Finding a crystal with a wanted shear modulus among crystals of space group Immm

Goal of this workflow: among 11 crystals of space group Immm, find one whose shear modulus is within 4.00 GPa of 91.89 GPa. The candidates are calculated one at a time in SevenNet 0.13.0 at the SevenNet-l3i5 level. Here is the volume per atom for each candidate, as found in earlier calculations.

| candidate | volume per atom (Å³) |
|---|---|
| AlGaIn2Te3Se | 27.879 |
| Ti2NbN3 | 10.073 |
| BiSbTe3 | 33.646 |
| Ti3TaO8 | 11.102 |
| Zr2ZnNiGe2 | 16.711 |
| HfSi3O8 | 9.213 |
| ZrSi2SnO8 | 10.424 |
| Mg3ZnF8 | 11.540 |
| Zr3GeO8 | 12.395 |
| Sn2SN2 | 17.502 |
| ZrHf2Si4SnO16 | 10.389 |

Earlier results for crystals of space group Immm show that those with a larger volume per atom mostly have a lower shear modulus. This guides which candidate to try next.

We start with ZrSi2SnO8, which gives 116.97 GPa. We need to come down, so we try Zr2ZnNiGe2, whose volume per atom of 16.711 Å³ is larger. The calculation gives 47.66 GPa. A linear estimate from the last two results points to a volume per atom of roughly 12.699 Å³. We take Zr3GeO8, at 12.395 Å³ the nearest one left, and obtain 84.72 GPa. The last two results, joined by a straight line, point to a volume per atom near 11.560 Å³. Running Mg3ZnF8, whose volume per atom of 11.540 Å³ is the nearest among those left, gives 45.38 GPa. This did not go as the rule of thumb suggested: Mg3ZnF8 took us further from the target, so there is more to it than the volume per atom. Since we fell short, the next choice is Ti3TaO8, with a smaller volume per atom of 11.102 Å³. Its result is 93.52 GPa. This is the crystal we were looking for, and the search ends here.